The aim of this search is to find the biaxial strain in the (010) plane at which the in-plane stress of CO2 (Ima2) reaches 3.07 GPa, within 0.60 GPa. Each run is a PBEsol calculation in VASP. Calculations are possible at -2, -1, +1 and +2 %. Settings in between these values are not covered.

Starting at -1 %, the calculation returns -3.20 GPa. The next setting follows from the fact that more stretching needs more tensile stress. Since the value so far is too low, the run is made at +1 %, and the result is 3.13 GPa.

That is close enough to the target of 3.07 GPa, and the search stops after two runs. If the results are interpolated, the setting for exactly 3.07 GPa comes out at about +0.98 %.